Selecting from films with (001) faces that contain oxygen by electron affinity

The electron affinity should be 5.3 eV, within 0.1 eV. Candidates: 11 films with (001) faces that contain oxygen, calculated in turn with r2SCAN in VASP. Structures were relaxed beforehand with PBEsol. Each candidate's band gap is already known from earlier calculations, as listed below.

| candidate | crystal structure | film | band gap (eV) |
|---|---|---|---|
| Ge3Sn2O10(001) | – | 7 Å, Sn at the surface | 0.6 |
| ZnO(001) | rock salt | 17.1 Å | 1.4 |
| Mg3Zn2O5(001) | Immm | 22.5 Å | 1.9 |
| SiGeO4(001) | P-42_1m | 11.2 Å | 1.5 |
| Si5Se2O8(001) | – | 9 Å, Se at the surface | 2.9 |
| SnO2(001) | rutile | 9.6 Å | 1.1 |
| TeO2(001) | P4_12_12 | 9.3 Å | 2.7 |
| Mg2ZnO3(001) | I4/mmm | 12.7 Å | 2.8 |
| CaTiO3(001) | Pnma | 5.3 Å | 3.5 |
| CO2(001) | P4_12_12 | 4.2 Å | 6.0 |
| NbGaO4(001) | C2/m | 12.6 Å | 3.8 |

Among films with (001) faces that contain oxygen, a larger band gap has mostly gone with a smaller electron affinity in earlier results. The search uses this to pick candidates.

Starting with CO2(001): 3.7 eV. Below target. Next is NbGaO4(001), with a smaller band gap of 3.8 eV: 3.4 eV. The rule of thumb fails for NbGaO4(001): its result moved away from the target. So band gap is not the only factor. The search goes on. To bring the value up, SiGeO4(001) is chosen for its smaller band gap (1.5 eV). Result: 5.3 eV. That is within the tolerance around the target of 5.3 eV, so this crystal is the answer. The search took three runs.